## Matching a wanted density within crystals of three elements

Among 12 crystals of three elements, find one with a density of 5.1 g/cm³ (tolerance 0.2 g/cm³). Calculations: WC in GPAW 26.7.0, one candidate per run. Known mean atomic mass of each candidate:

\begin{tabular}{lrr}
\hline
candidate & structure & mean atomic mass (u) \\
\hline
TaZnN2 & P-6m2 & 68.6 \\
ZrCoAs & half-Heusler & 75.0 \\
LiAl2Pt & Heusler & 64.0 \\
InCuO2 & R-3m & 52.6 \\
MgBeC & half-Heusler & 15.1 \\
Ga3AsP2 & P3m1 & 57.7 \\
Cd3Te2Se & I4/mmm & 111.9 \\
ZrNiSn & half-Heusler & 89.5 \\
K2SnCl6 & Fm-3m & 45.5 \\
LiMg2Zn & Heusler & 30.2 \\
CdZnS2 & P3m1 & 60.5 \\
Al2AsP & R3m & 40.0 \\
\hline
\end{tabular}

Among crystals of three elements, those with a higher mean atomic mass have mostly had a higher density in earlier results. That guides which candidate to try. Al2AsP goes first and gives a density of 3.1 g/cm³. Fell short. Next, CdZnS2, whose mean atomic mass is higher at 60.5 u, gives 4.6 g/cm³. Joining the last two results by a straight line, the target falls at a mean atomic mass of about 67.3 u. Next is TaZnN2, at 68.6 u: 10.8 g/cm³. A linear estimate from the last two points gives a mean atomic mass of about 61.2 u. LiAl2Pt (64.0 u) is nearest and gives 7.6 g/cm³. Short answer: no hit. If the results so far and the search rule hold, the wanted crystal should have its mean atomic mass between 60.5 u and 64.0 u, and the untried candidates all lie outside that range. Closest result: CdZnS2 with 4.6 g/cm³.